Which share of Cd replaced by Hg gives Cd4TeSeS2 (Amm2) the wanted lattice parameter b

For Cd4TeSeS2 (Amm2), we look for the share of Cd replaced by Hg at which the lattice parameter b equals 8.7924 Å to within 0.0007 Å. Each run uses PET-OMat-S in UPET 0.3.1. The setting can take the values 0, 25, 50, 75 and 100 %, and runs at intermediate settings are not possible.

The first run, at 100 %, gives 8.8115 Å.

Run one was made at the edge of the available settings. Its value was too high, which leaves settings on one side only. Setting 50 % comes next and gives 8.7921 Å.

The result is close enough to 8.7924 Å, and no further runs are needed.

An interpolation between the runs puts the exact value of 8.7924 Å at about 50.8 %.